## Searching among films with (311) faces for a chosen work function

The search covers 9 films with (311) faces, with the goal of a work function of 4.369 eV within 0.040 eV. One candidate at a time is calculated with PBEsol, run in VASP. The mean nearest-neighbour distance of each candidate is already known from earlier calculations and is listed in the table below.

```
candidate      crystal structure                     film  mean nearest-neighbour distance (Å)
Co(311)                      fcc                   10.4 Å                               2.3866
La(311)                      fcc                   10.8 Å                               3.5055
Mg(311)                      fcc                    5.4 Å                               3.0466
Ti2Al7(311)                    –  11 Å, Ti at the surface                               2.7072
Cu(311)                      fcc                   10.7 Å                               2.4732
InAu2Ge3(311)                  –   8 Å, In at the surface                               2.6013
Ag2Au5(311)                    –   9 Å, Ag at the surface                               2.8041
Al(311)                      fcc                   10.9 Å                               2.8123
Al2Pd(311)          antifluorite                    8.9 Å                               2.4944
```

Among films with (311) faces, a larger mean nearest-neighbour distance has mostly gone together with a smaller work function in earlier results, and the search uses this as a guide. The search starts with Mg(311). Its calculated work function is 3.724 eV. As the result falls short of the target, we turn to a crystal with a smaller mean nearest-neighbour distance, namely InAu2Ge3(311) (2.6013 Å), which yields 4.254 eV. A straight line through the last two results puts the target at a mean nearest-neighbour distance of about 2.5047 Å. Of the candidates left, Al2Pd(311) (2.4944 Å) comes nearest, and it gave 4.388 eV. This crystal meets the requirement, and the search is complete after three runs.